The aim was to identify, among 8 crystals of four elements, a crystal whose effective hole mass equals 0.8 mₑ to within 0.1 mₑ. Calculations at the vdW-DF-cx level were run with VASP 6.6.1 for one candidate at a time. All structures had been relaxed previously, using PBEsol. The table below gives the band gap of each candidate, as obtained in earlier calculations.

```
candidate    structure  band gap (eV)
Ba4Si3GeO12         P1          4.294
Na2CdSnS4        I-42m          1.974
CsGeI2F             Pm          0.942
Si8GeSnC10          Pm          0.993
CsGeI2Br          Pmm2          0.580
Ba2SiGeO6         P2_1          4.088
CsGeI2Cl          Pmm2          0.719
HfTiPb2O6       P4/mmm          2.302
```

Among crystals of four elements, a larger band gap has mostly been found together with a larger effective hole mass in earlier results. The choice of the next candidate is guided by this.

The first candidate was CsGeI2Cl, for which an effective hole mass of 0.1 mₑ was obtained. A result below the target was obtained, so Si8GeSnC10 was selected, having a larger band gap of 0.993 eV. The calculation gave 0.6 mₑ. The value falls short of the target. Accordingly, Na2CdSnS4, whose band gap is larger at 1.974 eV, was calculated next and yielded 0.8 mₑ. The target of 0.8 mₑ is thus met within the tolerance, and the search is concluded after three runs.